**Determination of the pressure that yields a prescribed mean nearest-neighbour distance in SiC (R3m)**

Calculations with Tersoff in LAMMPS are used to find the pressure for which SiC (R3m) attains a mean nearest-neighbour distance of 1.8492 Å, to within 0.0020 Å. The settings considered here are restricted to 0, 4, 8 and 16 GPa.

Starting at 0 GPa, the calculation gives 1.8711 Å.

It is known that pressure usually brings the atoms closer together. With the current value too high, the calculation was therefore repeated at 4 GPa, which yielded 1.8604 Å.

A straight line through the last two runs reaches the target at about 8.2 GPa. The nearest available setting, 8 GPa, gives 1.8504 Å.

With this value, the target of 1.8492 Å is met within the tolerance, so the search was ended after three runs.

The following table gathers every run reported here, in order of execution.

```
pressure (GPa)	mean nearest-neighbour distance (Å)
0	1.8711
4	1.8604
8	1.8504
```